Our question is which of 11 crystals that contain platinum has a density of states near the Fermi level equal to 0.9 states/eV per atom, within a tolerance of 0.1 states/eV per atom. We answer it by calculating one candidate at a time, with optB88-vdW in VASP.

We start from earlier calculations, which provide the mean nearest-neighbour distance of each candidate. The following table summarizes them.

| candidate | structure | mean nearest-neighbour distance (Å) |
|---|---|---|
| Pd5Pt3 | R-3m | 2.7907 |
| NiPdPt2 | Pmmm | 2.6918 |
| Zn3Pt | P-6m2 | 2.6761 |
| AgPt2 | I4/mmm | 2.7848 |
| ZnPtGe2 | P-3m1 | 2.5962 |
| Pt2Ge | P-62m | 2.5118 |
| NiPtRu2 | P2/m | 2.6671 |
| CoCu2Pt | R3m | 2.5593 |
| PdPtGe2 | Pmc2_1 | 2.5236 |
| NbPt6Mo | P-6m2 | 2.7518 |
| Fe2NiPt | P2/m | 2.5934 |

Among crystals that contain platinum, a larger mean nearest-neighbour distance has mostly gone together with a higher density of states near the Fermi level in earlier results. This helps us decide which candidate to try next. For the first run we choose NiPdPt2, and obtain 1.6 states/eV per atom. This is too high, so we next choose a crystal with a smaller mean nearest-neighbour distance: Fe2NiPt, whose mean nearest-neighbour distance is 2.5934 Å. It gives 0.9 states/eV per atom. The value of 0.9 states/eV per atom for Fe2NiPt lies within the tolerance, so no further candidates need to be calculated. The search took two runs.